A target minimum direct gap among crystals that contain indium

This section searches 10 crystals that contain indium for a minimum direct gap of 1.09 eV within 0.08 eV. Each candidate is calculated in turn with WC in GPAW. We use crystal structures that were relaxed beforehand with r2SCAN. The mean atomic mass of each candidate is already known and appears in the following table.

| candidate | structure | mean atomic mass (u) |
|---|---|---|
| Ga2InP3 | Cmc2_1 | 57.86 |
| InTlTe2 | I4/mcm | 143.60 |
| YAl3InN5 | Imm2 | 35.47 |
| AlGaIn2O6 | Cm | 42.23 |
| AlGaInSb3 | Cm | 96.13 |
| ScIn3N4 | Pm | 55.68 |
| AlGa2In3N6 | Amm2 | 49.58 |
| Y3AlInN5 | Cm | 47.86 |
| Ba2TaInO6 | Fm-3m | 66.64 |
| InAsO4 | P3_121 | 42.29 |

The choice follows a trend from earlier results for crystals that contain indium: where the mean atomic mass is higher, the minimum direct gap is mostly smaller.

The first candidate is ScIn3N4, and its minimum direct gap comes out as 0.66 eV. To bring the result up, we take a crystal with a lower mean atomic mass, namely InAsO4 at 42.29 u. Its result is 2.57 eV. A linear estimate from the last two results places the target near a mean atomic mass of 52.67 u. The nearest remaining candidate is AlGa2In3N6 (49.58 u), which yields 1.04 eV. This crystal is the one the search looks for, so it ends here.